Search among crystals of space group Cm for a target mean nearest-neighbour distance

Which of 12 crystals of space group Cm has a mean nearest-neighbour distance of 2.29 Å, within 0.02 Å? The mean nearest-neighbour distance is calculated for one candidate at a time, with PET-MAD-S 1.6 in UPET. Known values of the mean atomic mass for the candidates are given in the following table.

<table>
<tr><th>candidate</th><th>mean atomic mass (u)</th></tr>
<tr><td>Ta3W3C5</td><td>104.95</td></tr>
<tr><td>Al2AsP</td><td>39.96</td></tr>
<tr><td>Si2Ge3Sn3</td><td>78.77</td></tr>
<tr><td>CuAgSnSe3</td><td>87.84</td></tr>
<tr><td>NbVWO8</td><td>41.43</td></tr>
<tr><td>Al4Ga2As3P2N</td><td>45.67</td></tr>
<tr><td>In4Sb3P</td><td>106.94</td></tr>
<tr><td>TaWMoP3</td><td>92.28</td></tr>
<tr><td>Al3Ga2In3P8</td><td>50.79</td></tr>
<tr><td>TaNbW2S7O</td><td>73.50</td></tr>
<tr><td>Cu4GeSnTe6</td><td>100.93</td></tr>
<tr><td>Cd5PbTeSe5</td><td>107.64</td></tr>
</table>

A trend known from earlier results for crystals of space group Cm was used: a higher mean atomic mass mostly goes with a larger mean nearest-neighbour distance.

1. The search begins with Cd5PbTeSe5, which gives 2.69 Å.
2. With the result too high, Si2Ge3Sn3 is taken next, as its mean atomic mass of 78.77 u is lower. It gives 2.51 Å.
3. The straight line through the two latest results indicates a mean atomic mass of about 43.48 u. Among those left, NbVWO8, at 41.43 u, is nearest. It yields 1.78 Å.
4. A straight line through the last two results puts the target at a mean atomic mass of about 67.52 u. Of the remaining candidates, TaNbW2S7O comes closest (73.50 u), and it gives 2.28 Å.

The target 2.29 Å is thereby met, so this crystal was taken as the one looked for.